For AlP (zinc blende) we set out to find the biaxial strain in the (001) plane at which its density reaches 2.21 g/cm³, within 0.01 g/cm³, by calculation with GFN1-xTB in tblite. The calculations could only be carried out at -1.5, 0, +1.5 and +3 %, so the answer has to be read from these settings.

Our starting point was 0 %, where the calculation gave 2.24 g/cm³. The value obtained so far was too high, and since stretching a crystal usually lowers its density, the search moved to +3 %, which gave 2.18 g/cm³. A linear estimate from the latest two points places the target at roughly +1.5 %, and the run at the nearest setting, +1.5 %, returned 2.21 g/cm³. The result matches the target of 2.21 g/cm³ within the tolerance, and with three runs made the search was finished.

To close this part of the report, the table below sets out each run in the order in which it was made.

| strain (%) | density (g/cm³) |
|---|---|
| 0 | 2.24 |
| 3 | 2.18 |
| 1.5 | 2.21 |